# Matching a desired mean nearest-neighbour distance within a set of crystals that contain nickel

We look for a crystal among 13 crystals that contain nickel whose mean nearest-neighbour distance is 2.46 Å, to within 0.02 Å. Each candidate is calculated in turn with PBEsol, using VASP. For all candidates, the mean atomic mass is known in advance. The values are as follows.

| candidate | mean atomic mass (u) |
|---|---|
| Ni4SiSn (P-6m2) | 64 |
| NiAgAsCl (R3m) | 69 |
| V2Ni9W (R3m) | 68 |
| Mg3Mn2Ni (P4/mmm) | 40 |
| KIn9CoNi (P-6m2) | 99 |
| NiCuPd2Sn2 (Immm) | 95 |
| Ni2CuSn (F-43m) | 75 |
| MnNi2Sn (Heusler) | 73 |
| MnNi2Cu2 (I4/mmm) | 60 |
| Li2Ni3SbO8 (R-3m) | 31 |
| GaInNi4Sn2 (Pmmm) | 82 |
| MnNiP2 (P-3m1) | 44 |
| Ni3Pt3Sb2 (P-4m2) | 126 |

The choice of candidates is guided by earlier results for crystals that contain nickel, in which a higher mean atomic mass mostly came with a larger mean nearest-neighbour distance. The first candidate is MnNiP2, and its mean nearest-neighbour distance comes out as 2.29 Å. That is below the target, so we choose Ni4SiSn, whose mean atomic mass of 64 u is higher. It gives 2.37 Å. Following a straight line through the last two results, the target should lie near a mean atomic mass of 86 u. The closest remaining candidate, GaInNi4Sn2 at 82 u, gives 2.58 Å. A straight line through the last two results places the target at a mean atomic mass of about 72 u. The closest remaining candidate is MnNi2Sn (73 u), which gives 2.58 Å. The result lies above the target. We therefore move to a lower mean atomic mass and calculate V2Ni9W (68 u), which yields 2.47 Å. This crystal therefore meets the requirement, which completes the search.